**Setting the biaxial strain in the (100) plane to obtain a given mean nearest-neighbour distance for Si3SnO8 (C2/m)**

We ask at which biaxial strain in the (100) plane the mean nearest-neighbour distance of Si3SnO8 (C2/m) reaches 1.7981 Å within 0.0006 Å, and answer this with r2SCAN calculations in VASP. We compute this quantity only at -0.5, 0, +0.5 and +1 %.

Starting at 0 %, we obtain a value of 1.8035 Å. So far the value is too high. The known trend that stretching a crystal usually moves its atoms apart points toward -0.5 %, and the run there produces 1.7984 Å. With this value inside the tolerance around the target of 1.7981 Å, the search concludes.